I am looking for a crystal among 9 crystals of three elements whose minimum direct gap is 2.130 eV, give or take 0.100 eV. Each candidate is calculated separately with PBE in GPAW. Structural relaxation was done separately, with PBEsol, before the calculations reported here.

The table below gives the known mean atomic mass of each candidate.

| candidate | structure | mean atomic mass (u) |
|---|---|---|
| CaZrO3 | cubic perovskite | 35.9 |
| CsPbI3 | P4/mbm | 144.2 |
| PbBrF | P4/nmm | 102.0 |
| Al3Sb2As | P3m1 | 66.6 |
| ZnGa2S4 | I-42m | 47.6 |
| K3ZnCl5 | I4/mcm | 40.0 |
| Sn2Se3S | C2 | 84.4 |
| HfSnS4 | Imma | 70.9 |
| Hf2SnO6 | P-3m1 | 63.5 |

Earlier results for crystals of three elements show that those with a higher mean atomic mass mostly have a smaller minimum direct gap. This relation guides the choice among the candidates.

For Al3Sb2As, the first candidate, I get 0.446 eV. Since the result is below the target, I picked a crystal with a lower mean atomic mass: CaZrO3, at 35.9 u. It gives 3.651 eV. Linear estimate from the last two results: a mean atomic mass of about 50.5 u. Nearest remaining candidate: ZnGa2S4, with 47.6 u. Result: 2.072 eV. This is the crystal I was looking for, so the search ends here.